Using VASP with PBEsol, we search for the strain along [0001] under uniaxial stress at which the mean nearest-neighbour distance of AlGaIn2N4 (P3m1) equals 1.996 Å within 0.001 Å. Calculations can only be run at the following settings: -2.4, -1.2, 0, +1.2 and +2.4 %.

We start at 0 %, which gives 1.989 Å. The current value is too low, and stretching a crystal usually moves its atoms apart. This points towards +2.4 %, where the result is 2.003 Å. From a straight line through the two most recent points, the target lies near +1.2 %. At +1.2 %, the nearest available setting, the result is 1.996 Å. As this falls within the tolerance, we stop the search, having made three runs in total.